Films that contain hafnium: identification of a crystal with a specified density of states near the Fermi level

Task: among 12 films that contain hafnium, find one with a density of states near the Fermi level of 0.70 states/eV per atom ± 0.05 states/eV per atom. Candidates are calculated one by one with PBEsol in the unnamed code.

Values of mean nearest-neighbour distance for the candidates are known from earlier calculations and are given in the following table.

| candidate | crystal structure | film | mean nearest-neighbour distance (Å) |
|---|---|---|---|
| MgHf2In4(100) | – | 10 Å, Mg at the surface | 2.9599 |
| HfTi2NbN4(010) | C2/m | 4.6 Å | 2.0756 |
| Hf5Sn6Pb4(0001) | – | 13 Å, Pb at the surface | 2.9426 |
| Hf2Au(110) | I4/mmm | 6.8 Å | 2.8547 |
| HfNb2(11-20) | P-3m1 | 7.1 Å | 2.7938 |
| HfTiSi2(100) | Pmn2_1 | 9.2 Å | 2.4865 |
| Hf2Pd(100) | I4/mmm | 6.5 Å | 2.7195 |
| Hf3As2S3(10-10) | P-62m | 18.5 Å | 2.4987 |
| HfCd(110) | P4/nmm | 8.6 Å | 2.9671 |
| HfGeTe(100) | P4/nmm | 9.6 Å | 2.8034 |
| Hf3CN2(001) | Immm | 19.3 Å | 2.2271 |
| HfB2(11-20) | P6/mmm | 6.3 Å | 1.9865 |

Previous results show that, for films that contain hafnium, the mean nearest-neighbour distances and densities of states near the Fermi level mostly rise together: a larger mean nearest-neighbour distance goes with a higher density of states near the Fermi level. The choice was made accordingly.

1. For Hf3As2S3(10-10), taken first, the density of states near the Fermi level is found to be 0.15 states/eV per atom.
2. Since the result is too low, Hf5Sn6Pb4(0001) follows, its mean nearest-neighbour distance being larger at 2.9426 Å. It gives 0.68 states/eV per atom.

The crystal sought is therefore this one. No further candidates were examined.